For Ta3WMo3 (R3m), the biaxial strain in the (0001) plane is varied until the volume per atom reaches 16.047 Å³, within 0.010 Å³. Each value comes from PBEsol in VASP. Only the settings -2.25, -1.5, -0.75 and 0 % are available for runs.

A first run at 0 % yields 16.251 Å³.

The current result is too high, and stretching a crystal usually gives it more volume. The search therefore moves to -1.5 % and obtains 16.049 Å³.

With this result inside the tolerance, the search is complete.